For In2Ni3Bi2 (C2/m), we search for the biaxial strain in the (100) plane that gives a density of 9.73 g/cm³ within 0.01 g/cm³, calculating each setting with CHGNet 0.3.0 in the chgnet package. Keep in mind that calculations are available only at 0, +1.5, +3 and +4.5 %, so the answer has to be one of these settings.

The calculation at 0 % comes out at 9.87 g/cm³. So far the result is too high. Recall that stretching a crystal usually lowers its density. Following that, we try +3 % next and obtain 9.73 g/cm³. The result lies within the tolerance, and we are done.